Locating a crystal with a chosen band gap among crystals of space group Cm that contain oxygen

Using TPSS in VASP 6.6.1, we went through 13 crystals of space group Cm that contain oxygen one candidate at a time, looking for one with a band gap of 2.840 eV, within 0.200 eV. Structural relaxation was carried out separately, with PBEsol, ahead of these calculations. Below, the candidates are listed together with their known mean atomic mass.

```
candidate     mean atomic mass (u)
La4B2NO4                     59.57
ZrTi2Pb3O9                   63.50
La4B2N2O3                    59.39
Mg2Zn2SiGeO8                 29.15
Mg2GeSnO6                    33.59
AlGa3O6                      33.21
AlInO3                       37.96
In2SiGeO7                    40.21
NbVO5                        31.98
Sc2SiGeO7                    27.51
LaP3O8                       29.99
Sc2GaInO6                    37.04
ZrTi3O8                      30.23
```

We are guided by earlier results for crystals of space group Cm that contain oxygen, in which a higher mean atomic mass mostly came with a smaller band gap.

First in line is Sc2GaInO6. Its band gap is 3.520 eV. To bring the result down, we pick a crystal with a higher mean atomic mass, namely In2SiGeO7 (40.21 u), and obtain 2.716 eV. This meets the target of 2.840 eV within the tolerance, so the search ends with this crystal.